We search 9 crystals of the Cu3Au type for a phonon-limited resistivity at 300 K of 2.5 μΩ cm, within 0.6 μΩ cm. Each candidate needs its own calculation. These use r2SCAN in the unnamed code.

Previous calculations provide the Drude plasma energy for all candidates. They are listed in the following table.

```
candidate  Drude plasma energy (eV)
LuIn3                         6.757
LuAl3                         6.214
TiRh3                         6.166
ScPt3                         4.935
LaIn3                         5.960
CuAg3                         8.727
Cu3Au                         7.599
HfIr3                         5.997
Ag3Pt                         7.126
```

For crystals of the Cu3Au type, earlier results link two properties. A higher Drude plasma energy mostly comes with a lower phonon-limited resistivity at 300 K. We pick candidates with this in mind.

We begin with LaIn3, which gives 17.6 μΩ cm.

We are above the target. Next is CuAg3, with a higher Drude plasma energy of 8.727 eV. Its result is 2.5 μΩ cm.

This is the crystal we were looking for. The search stops here.